### Searching crystals that contain aluminium for a given volume per atom

The question is which of 10 crystals that contain aluminium has a volume per atom of 10.2 Å³, within 0.1 Å³. The volume per atom is calculated for one candidate at a time with rigid-ion Morse in LAMMPS. The table below lists the mean atomic mass of each candidate, which is known in advance.

| candidate | structure | mean atomic mass (u) |
|---|---|---|
| Al4SnO8 | C2/m | 27.3 |
| LiAlO2 | I4_1/amd | 16.5 |
| Sr4Al6O13 | I-43m | 31.3 |
| LiAlCo2O4 | C2/m | 27.0 |
| SrTiAl2O6 | Imm2 | 28.5 |
| CaTiAl2O6 | R32 | 23.8 |
| MgAl2O4 | spinel | 20.3 |
| GdAlO3 | R-3c | 46.4 |
| SrZrAl2O6 | P4/mmm | 32.9 |
| MgTiAl2O6 | P4/mmm | 22.2 |

Earlier results for crystals that contain aluminium suggest that a higher mean atomic mass usually goes with a larger volume per atom, and we use that to guide the choice.

For the first calculation I took MgAl2O4. The result is 9.4 Å³. That is too low, so the next candidate should have a higher mean atomic mass: CaTiAl2O6, with 23.8 u. It gives 10.0 Å³. Fitting a straight line to the last two results suggests a mean atomic mass of about 25.0 u. Among the remaining candidates, LiAlCo2O4 (27.0 u) is nearest, and it gives 8.6 Å³. With LiAlCo2O4 the value went the wrong way, contrary to the expected trend. The mean atomic mass clearly does not determine everything. Since the result is too low, I moved to a crystal with a higher mean atomic mass, namely SrZrAl2O6 (32.9 u), which gives 10.2 Å³. That is within tolerance, so this crystal is the answer to the search.